Volume per atom of TaMoN2 (Pmm2) as a function of share of N replaced by C

Calculations with PET-OMAD-S in UPET 0.3.1 were run to find the share of N replaced by C that brings the volume per atom of TaMoN2 (Pmm2) to 10.575 Å³, within 0.020 Å³. At present, runs can be set up at 0, 16.7, 66.7, 83.3 and 100 % only.

Starting at 83.3 %, the calculation yields 10.617 Å³. The result exceeds the target. To find which way to move, a second run is made at 16.7 %, with 10.318 Å³. Drawing a straight line through the last two results puts the target near 74 %, so the next run is at 66.7 %. It gives 10.514 Å³. Here no available setting meets the tolerance. The target of 10.575 Å³ falls between the results for the adjacent settings 66.7 % and 83.3 %. The closest result is 10.617 Å³, from 83.3 %. On a straight line between the two, the target would lie at about 77 %.